The question is which of 15 crystals of space group P4mm has a shear modulus within 1 GPa of 33 GPa. EAM calculations in LAMMPS 22 Jul 2025 are done for one candidate at a time. From earlier calculations, the mean nearest-neighbour distance of each candidate is known. The values are given in the following table.

```json
[
  {"candidate": "Ag3Au2Pd3", "mean nearest-neighbour distance (Å)": 2.79},
  {"candidate": "Fe3Cu5", "mean nearest-neighbour distance (Å)": 2.54},
  {"candidate": "Au5Pt3", "mean nearest-neighbour distance (Å)": 2.79},
  {"candidate": "CoNiPdPt", "mean nearest-neighbour distance (Å)": 2.60},
  {"candidate": "CoCu2Pt", "mean nearest-neighbour distance (Å)": 2.53},
  {"candidate": "FeNi4Pd2Pt", "mean nearest-neighbour distance (Å)": 2.51},
  {"candidate": "Fe2Ni3Pt3", "mean nearest-neighbour distance (Å)": 2.49},
  {"candidate": "Co2Cu4PdPt", "mean nearest-neighbour distance (Å)": 2.55},
  {"candidate": "CoCu2Ag3", "mean nearest-neighbour distance (Å)": 2.63},
  {"candidate": "ZrTiCu2", "mean nearest-neighbour distance (Å)": 2.69},
  {"candidate": "FeCo2Ni3", "mean nearest-neighbour distance (Å)": 2.50},
  {"candidate": "Ta5Co11", "mean nearest-neighbour distance (Å)": 2.58},
  {"candidate": "Ni2PdPt", "mean nearest-neighbour distance (Å)": 2.53},
  {"candidate": "Fe6Co6NiPt", "mean nearest-neighbour distance (Å)": 2.45},
  {"candidate": "CoCuAg2", "mean nearest-neighbour distance (Å)": 2.62}
]
```

For crystals of space group P4mm, earlier results indicate that the shear modulus is mostly lower when the mean nearest-neighbour distance is larger. This rule guided the next choice.

Fe2Ni3Pt3 is calculated first. Its shear modulus is 53 GPa.

The result is too high, so a crystal with a larger mean nearest-neighbour distance is chosen next: CoCu2Ag3, with 2.63 Å. It gives 33 GPa.

The search ends here, as this crystal fits the target. In total, two runs were made.